At which pressure does the volume per atom of SiGe5 (P3m1) come to 23.08 Å³, within 0.03 Å³? Calculations with PBE, run in VASP 6.6.1, are used to settle this. Runs are possible only at the following settings: 0, 0.5, 1 and 1.5 GPa.

The initial run is made at 0 GPa and returns 23.45 Å³. The value obtained so far is too high. Because pressure lowers the volume per atom, the search moves to 1 GPa, which gives 23.07 Å³. Since the result falls inside the tolerance, the search is complete after two runs.